# Setting biaxial strain in the (0001) plane to reach a chosen mean nearest-neighbour distance in Zn3TeSeS (P3m1)

For Zn3TeSeS (P3m1), the question is which biaxial strain in the (0001) plane yields a mean nearest-neighbour distance of 2.464 Å, within 0.001 Å. The answer is sought through PBE calculations performed with GPAW. The runs were restricted to -1.5, -0.75, 0, +0.75 and +1.5 %, and no other settings can be evaluated.

The search begins at 0 %, which gives 2.452 Å. At this stage the result is too low. It is known that stretching a crystal usually moves its atoms apart. The search therefore moves to +0.75 %, where the value is 2.458 Å. A straight line through the last two runs reaches the target at about +1.50 %. The nearest available setting, +1.5 %, gives 2.464 Å. This meets the target within the tolerance. The search concludes after three runs.